## Setting biaxial strain in the (10-10) plane to reach a given volume per atom in LiPrTl2 (R-3m)

The biaxial strain in the (10-10) plane giving LiPrTl2 (R-3m) a volume per atom of 26.05 Å³ (within 0.04 Å³) is sought. Each run uses PBE in VASP 6.6.1. Runs are available only at -3.6, -2.4, -1.2 and 0 %.

The first calculation, at -3.6 %, gives 25.63 Å³. Because stretching a crystal usually gives it more volume, a value that is too low calls for a step toward -1.2 %. Run at -1.2 %: 26.05 Å³. This is within the tolerance around the target of 26.05 Å³, so the search ends here after two runs.